We want the band gap of K2NbSbO6 (P4/mmm) to be 1.665 eV, within 0.050 eV. The question is which pressure gives this. Calculations with PBEsol in GPAW answer it. A calculation is possible at 0, 5, 10, 15 and 20 GPa, but at no other setting.

At 0 GPa, the first calculation gives 0.624 eV. Step 2. The value from the first run is too low. That run used an end setting, so all remaining settings lie on one side of it. We take 10 GPa next. The result is 1.236 eV. A straight line through the last two runs reaches the target at about 17.0 GPa. The nearest setting available is 15 GPa. It gives 1.512 eV. The last two runs define a straight line. On it, the target lies at roughly 17.8 GPa. The closest setting we can use is 20 GPa, which gives 1.685 eV. That is within the tolerance, and no further run is needed.